This search targets an effective electron mass of 0.230 mₑ, within 0.030 mₑ, among 9 crystals of space group Pmm2. Each candidate is calculated separately with PBEsol in CP2K.

The table lists the band gap for every candidate, taken from previous calculations.

\begin{tabular}{lr}
\hline
candidate & band gap (eV) \\
\hline
Ti2SnPb3O9 & 1.6 \\
ZrHf2SnO8 & 2.4 \\
Zr2PdPtSiGe & 0.9 \\
Ga3AlAs4 & 0.5 \\
Sr2ZrTiO6 & 2.5 \\
Sc2AlIn3N6 & 0.9 \\
ZrTiGe2O6 & 1.5 \\
ScInN2 & 1.3 \\
BaZr2GeO6 & 3.1 \\
\hline
\end{tabular}

For crystals of space group Pmm2, a larger effective electron mass has mostly been found together with a larger band gap, and the selection relies on this.

The first candidate is ZrTiGe2O6, with an effective electron mass of 0.419 mₑ.

The result exceeds the target. We turn to Sc2AlIn3N6, whose band gap is smaller at 0.9 eV, and obtain 0.138 mₑ.

From a straight line through the latest two points, the target corresponds to a band gap of about 1.1 eV. We calculate ScInN2 (1.3 eV), the closest match, and obtain 0.227 mₑ.

No further candidates need to be examined, since this crystal meets the tolerance.